To find a crystal with a formation energy of -0.659 eV/atom, within 0.020 eV/atom, among 10 crystals of space group Cm, the candidates are calculated successively with PET-MAD-S 1.6+D3(BJ) in UPET. The volume per atom of each candidate is known from earlier calculations and is listed below.

| candidate | volume per atom (Å³) |
|---|---|
| Al3SbAsP | 23.7 |
| BiSbTe2Se | 31.8 |
| Ga3InN4 | 12.2 |
| Al2In2As3P | 24.5 |
| In4SbAs2P | 28.8 |
| Al2InBN4 | 10.1 |
| Ga2In3Sb5 | 31.9 |
| GaIn4Sb4P | 31.2 |
| GeSnBi4Se8 | 27.8 |
| Sc4AlGa3N8 | 10.1 |

In earlier results for crystals of space group Cm, the volume per atom and the formation energy mostly rise together, those with a larger volume per atom having a higher formation energy. This serves as a guide to the choice.

Ga2In3Sb5 is calculated first and gives -0.197 eV/atom. This result is too high, so a crystal with a smaller volume per atom is taken next: Al3SbAsP, with a volume per atom of 23.7 Å³. It gives -0.473 eV/atom. To lower the result, the search moves to a smaller volume per atom, selecting Ga3InN4 (12.2 Å³). The value obtained is -0.540 eV/atom. The result lies above the target. A candidate with a smaller volume per atom is therefore selected, namely Al2InBN4, at 10.1 Å³, and its calculation yields -0.647 eV/atom. The result matches the target of -0.659 eV/atom, so this crystal is the one sought.